**A search of crystals of space group R3 that contain germanium for a given formation energy**

Which of 13 crystals of space group R3 that contain germanium reaches a formation energy of −0.643 eV/atom, within 0.080 eV/atom? Candidates are calculated one after another with SevenNet-0 in SevenNet.

The candidates and their volumes per atom, from earlier calculations:

| candidate | volume per atom (Å³) |
|---|---|
| In2GeSnO6 | 13.3 |
| Ni4Si3Ge | 11.8 |
| Co4Si3Ge | 11.2 |
| Cd2SiGeO6 | 11.3 |
| MgCdGeSnO6 | 11.4 |
| AlInGeSnO6 | 12.0 |
| Ir4Si3Ge | 14.0 |
| Mg2ZrGeO6 | 11.0 |
| Ru4Si3Ge | 13.6 |
| Mg2SiGeO6 | 9.6 |
| Al2GeSnO6 | 10.5 |
| SiGe4Sn3 | 25.5 |
| MgZrCdGeO6 | 11.6 |

In earlier results for crystals of space group R3 that contain germanium, the volume per atom and the formation energy mostly rise together. A candidate with a larger volume per atom is therefore expected to have a higher formation energy. The search starts with Al2GeSnO6: formation energy is −2.073 eV/atom. The result is below target. Next is Ir4Si3Ge, with a larger volume per atom of 14.0 Å³, giving −0.532 eV/atom. A straight line through the last two results puts the target at a volume per atom of about 13.7 Å³. Closest among those left is Ru4Si3Ge (13.6 Å³), which gives −0.588 eV/atom. The result lies within the tolerance, so the search stops at this crystal.